## How pressure controls the minimum direct gap of BAsO4 (I-4)

Calculations in VASP with LDA are used here. They should find the pressure at which BAsO4 (I-4) reaches a minimum direct gap of 4.88 eV, within 0.01 eV. For this search, the available settings are 0, 2.5, 5 and 10 GPa. Values in between cannot be calculated.

At 0 GPa, the first run gives 4.94 eV.
Because the first run sat at the end of the range and came out too high, only one side can be searched. 2.5 GPa is tried next. It yields 4.91 eV.
Next comes a linear estimate. The last two runs point to about 5.0 GPa. At 5 GPa, the closest setting, the result is 4.88 eV.
This is within the tolerance. The search ends.

All runs so far appear in the next table. They are given in the order in which they were made.

```
pressure (GPa)  minimum direct gap (eV)
0                                  4.94
2.5                                4.91
5                                  4.88
```